**A screen of crystals of two elements by elastic constant C11**

The aim is to find, among 12 crystals of two elements, a crystal whose elastic constant C11 is 180.2 GPa to within 10.0 GPa. Candidates were calculated one after another using GFN1-xTB in tblite 0.8.0.

Values of the mean nearest-neighbour distance from earlier calculations are available for all candidates and are shown in the table.

| candidate | mean nearest-neighbour distance (Å) |
|---|---|
| GeSn (wurtzite) | 2.634 |
| TiC (zinc blende) | 1.981 |
| SiGe (zinc blende) | 2.468 |
| CuI2 (P4/mmm) | 2.599 |
| Ge3C (P6_3mc) | 2.173 |
| WSe2 (P6_3/mmc) | 2.520 |
| BP (P6_3/mmc) | 1.863 |
| Pt7Sn (Fm-3m) | 2.866 |
| CuCl (wurtzite) | 2.385 |
| Si5Ge7 (P3) | 2.457 |
| GeC (P3m1) | 2.003 |
| BAs (P-6m2) | 1.930 |

The selection is guided by earlier results for crystals of two elements: in these, a larger mean nearest-neighbour distance mostly goes with a lower elastic constant C11. For BAs, the first candidate, the calculated elastic constant C11 is 396.1 GPa. To lower the result, a candidate with a larger mean nearest-neighbour distance is needed. WSe2, at 2.520 Å, gives 183.2 GPa. The result for WSe2, 183.2 GPa, lies within the tolerance, which ends the search after two runs.